# Which strain along [001] under uniaxial stress gives Ti4Ta3VC8 (C2/m) the required density

PET-OMAD-S calculations in UPET locate the strain along [001] under uniaxial stress that gives Ti4Ta3VC8 (C2/m) a density of 8.95 g/cm³, within 0.01 g/cm³. We can run calculations only at -2.4, -1.2, 0, +1.2 and +2.4 %.

We start at 0 % and obtain 9.01 g/cm³. The current result is too high, and stretching a crystal usually lowers its density. The search therefore tries +2.4 % next and obtains 8.91 g/cm³. The straight line through the two latest runs hits the target at about +1.4 %. We take +1.2 %, the nearest setting, and obtain 8.96 g/cm³. That result meets the tolerance, and the search ends after three runs.